The task: find one of 16 crystals of four elements whose band gap is 1.85 eV, within 0.08 eV. We calculate candidates one by one with PBE+D3(BJ) in SIESTA. PBE provides the relaxed structures. The calculations here start from them. Each candidate comes with a known mean atomic mass, listed below.

| candidate | structure | mean atomic mass (u) |
|---|---|---|
| Al4SbAsP2 | Cm | 45.82 |
| CsRbLu2Se4 | C2/m | 110.53 |
| GaIn2As2N | I-4m2 | 77.20 |
| SiGeN2O | Cm | 28.95 |
| Cd7Te2Se2S3 | Imm2 | 92.59 |
| AlGaCu2O4 | P-3m1 | 35.97 |
| ZnCdSeS | P3m1 | 72.21 |
| BeCdTeSe | P3m1 | 82.00 |
| AlGaIn2O6 | R3 | 42.23 |
| Zn2GeSnN4 | Pc | 47.27 |
| La3AgSiS7 | P6_3 | 64.76 |
| Zn2Cd2TeS3 | Pmm2 | 72.42 |
| Cu2HgSiSe4 | I-4 | 83.96 |
| AlGa2InO6 | Cm | 37.72 |
| CdHgSeS | P3m1 | 106.01 |
| Mg2Zn2TeSe3 | Fmm2 | 67.99 |

We draw on earlier results for crystals of four elements. In these, a higher mean atomic mass mostly means a smaller band gap. That steers the choice.

Zn2GeSnN4 goes first. It gives 0.96 eV. The value falls short. We choose SiGeN2O, whose mean atomic mass of 28.95 u is lower. The calculation yields 3.54 eV. A straight line through the two latest results points to a mean atomic mass near 40.95 u. The remaining candidate closest to this is AlGaIn2O6 (42.23 u). The calculation yields 1.91 eV. This crystal fits the target of 1.85 eV. We end the search here.